Finding the share of Ga replaced by In that gives GaN (rock salt) the wanted volume per atom

At what share of Ga replaced by In does GaN (rock salt) reach a volume per atom of 10.331 Å³, within 0.200 Å³? To find out, I run calculations with PBEsol in VASP. Runs are possible only at the following settings: 0, 25, 50, 75 and 100 %.

Starting at 75 %, the calculation gives 11.924 Å³. That is higher than wanted. A second run at 50 %, to find the direction, gives 11.194 Å³. A linear estimate from the last two points puts the target near 20 %. I run at 25 %, the closest setting, and get 10.361 Å³. The result is within the tolerance, so no further runs are needed. The search took three runs in total.